The following question is considered: at which biaxial strain in its plane is a band gap of 2.20 eV obtained for ZrHfSe2S2 (single layer), within 0.02 eV? It is answered by calculations with PBE0@PBE in GPAW. All calculations were performed on structures that had been relaxed with PBE beforehand. The settings open to calculation are restricted to -1.5, -0.75, 0, +0.75 and +1.5 %.

A first calculation is made at 0 %, giving 2.25 eV. The result lies above the target, and one run does not indicate the direction of change. A second run is therefore made at +0.75 %, giving 2.36 eV. The change was in the wrong sense, and the setting is therefore moved to the other side, to -0.75 %, where 2.14 eV is obtained. Neither -0.75 % nor 0 % gives a result within the tolerance, even though these two neighbouring settings bracket the target of 2.20 eV. The closer of the two is 0 %, with 2.25 eV. By linear interpolation, the target would be met at about -0.34 %.